At which share of W replaced by Nb does the work function of WSeS (single layer) reach 5.62 eV, within 0.02 eV? You answer this with PBE calculations in CP2K 2026.2. Only the settings 25, 50, 75 and 100 % are available for runs.

The search begins at 100 %, which gives 5.85 eV. The first value is too high, and the setting behind it already lies at the edge of the range. The remaining candidates all lie on one side, and 75 % comes next. It yields 5.70 eV. A linear estimate from the last two runs points to about 62 %. You take the closest setting, 50 %, and get 5.61 eV. With this result the search is complete.